# Screening crystals of space group Cmmm by net spin moment per atom

Among 10 crystals of space group Cmmm, the target is a net spin moment per atom of 1.17 μB to within 0.04 μB. Calculations use PBEsol in Quantum ESPRESSO 7.5 and treat one candidate at a time. For each candidate, the density of states near the Fermi level is known from earlier calculations:

| candidate | DOS within 0.2 eV of the Fermi level (states/eV per atom) |
|---|---|
| HfTi2CrN4 | 0.40 |
| Fe4Co5Pt | 0.92 |
| VSeO | 0.47 |
| MnNi5 | 1.13 |
| MnCuF4 | 0.45 |
| Mn4AlGaB4 | 0.56 |
| NbVSe4 | 0.72 |
| Fe2Ni5Pt | 0.74 |
| HfVSe4 | 0.65 |
| ZnCuF4 | 0.45 |

For crystals of space group Cmmm, earlier results indicate that the net spin moment per atom is mostly larger where the density of states near the Fermi level is higher. The choice of candidates follows this trend. Candidate 1, ZnCuF4, yields 0.17 μB. Too low. Next is Fe4Co5Pt, whose density of states near the Fermi level is higher at 0.92 states/eV per atom. Result: 1.95 μB. Linear estimate from the last two results: a density of states near the Fermi level of about 0.71 states/eV per atom. Nearest remaining candidate: NbVSe4 (0.72 states/eV per atom). Result: 0.08 μB. Since the value is below the target, the next candidate has a higher density of states near the Fermi level: Fe2Ni5Pt at 0.74 states/eV per atom, giving 1.20 μB. This crystal fits the requirement within the tolerance, which completes the search after four runs.